At which share of Na replaced by Rb does the density of NaO3 (I4/mcm) come to 2.311 g/cm³, within 0.020 g/cm³? To answer this, SevenNet-l3i5 calculations are run in SevenNet 0.13.0 at several settings. Runs are available only at the following settings: 0, 25, 50, 75 and 100 %.

The search starts at 75 %, where the result is 2.632 g/cm³. The value so far is too high, but one run gives no direction. A second run at 50 % gives 2.507 g/cm³. A straight line through the last two runs reaches the target at about 11 %. The nearest available setting is 0 %, which gives 2.306 g/cm³. The search is complete after three runs, because this value is within the tolerance.